The aim is to find the biaxial strain in its plane for which GeBi2Te4 (single layer) has a band gap of 0.399 eV, to within 0.030 eV. Calculations with r2SCAN, carried out in VASP 6.6.1, serve this purpose. The calculations rest on crystal structures obtained beforehand by relaxation with PBE. The set of permitted settings comprises 0, +1.5, +3 and +6 % and nothing beyond these.

An initial calculation at 0 % yields 0.575 eV. A result above the target at the outermost setting leaves only one direction open for the search. The calculation proceeds to +1.5 %, which gives 0.412 eV. With this result the target of 0.399 eV is met within the tolerance, and the search is complete.